The aim is to find the biaxial strain in the (0001) plane that gives Al2Ga2InSb5 (R3m) a mean nearest-neighbour distance of 2.668 Å, to within 0.002 Å. Runs with PET-MAD-S 1.6 in UPET settle the question. Runs are available only at the following settings: -2, -1, 0, +1 and +2 %.

Starting at 0 %, the calculation gives 2.678 Å. The value so far is too high. Since stretching a crystal usually moves its atoms apart, the next setting to try is −2 %, and it gives 2.662 Å. From a straight line through the two latest results, the target should be reached at roughly −1.2 %. At −1 %, the nearest setting available, the result is 2.671 Å. No setting meets the tolerance. The target of 2.668 Å lies between the results for −2 % and −1 %, but neither is close enough. The closest is −1 %, with 2.671 Å. A straight line between the two results reaches 2.668 Å at about −1.3 %.